Locating a crystal of required density among crystals that contain selenium

The task is to find, among 13 crystals that contain selenium, one with a density of 3.33 g/cm³ ± 0.20 g/cm³. The candidates are calculated one after another with PBEsol in GPAW.

The search is guided by the mean atomic mass, which is known for all candidates:

| candidate | mean atomic mass (u) |
|---|---|
| YInSeS (R3m) | 78.7 |
| MnInAsSe (R3m) | 80.9 |
| Mg2Zn4Te3Se3 (P3m1) | 77.5 |
| MgPbTeSe (P3m1) | 109.5 |
| Sr2Cu2SeSF2 (P4mm) | 56.4 |
| Cr3Ag2TeSe4S2 (P3) | 73.3 |
| CaZnSeS (P3m1) | 54.1 |
| KTiSeO (Pmm2) | 45.5 |
| Pb3TeSe2 (C2/m) | 151.2 |
| CrGe2Se3 (Immm) | 72.4 |
| FeHSe2 (Pnma) | 53.7 |
| Ta3WSe8 (Cmmm) | 113.2 |
| Hg6Te5Se (P3m1) | 160.0 |

Among crystals that contain selenium, earlier results show a common trend: the higher the mean atomic mass, the higher the density, in most cases. This trend directs the search.

The search begins with CrGe2Se3, and the result is 5.95 g/cm³. The value is too high. Moving to a lower mean atomic mass, we calculate KTiSeO, whose mean atomic mass is 45.5 u, and obtain 3.26 g/cm³. Its result lies within the tolerance, so this is the crystal that was looked for.